This page records a search among 9 crystals of space group C2/c that contain oxygen for a band gap of 3.049 eV, within 0.100 eV. Each candidate is calculated in turn with LDA in CP2K 2026.2.

The table below gives the known mean atomic mass of every candidate.

```
candidate  mean atomic mass (u)
Sc2Ge2O7                   31.6
CaSiSnO5                   33.4
Al2Ge2O7                   28.3
BiO2                       80.3
CO2                        14.7
CaGeSnO5                   38.9
CaTiSiO5                   24.5
SnO2                       50.2
Ga2Ge2O7                   36.1
```

Earlier results for crystals of space group C2/c that contain oxygen show that those with a higher mean atomic mass mostly have a smaller band gap. This was used to guide the choice of candidates.

1. First, BiO2 is tried, giving 1.004 eV.
2. The result is below the target. CaGeSnO5, whose mean atomic mass is lower (38.9 u), is calculated next, and 2.929 eV is obtained.
3. The linear estimate from the last two results is a mean atomic mass of about 36.3 u. The remaining candidate nearest to that is Ga2Ge2O7, at 36.1 u, and it gave 2.980 eV.

With this, the sought crystal is found, and no further candidates were calculated.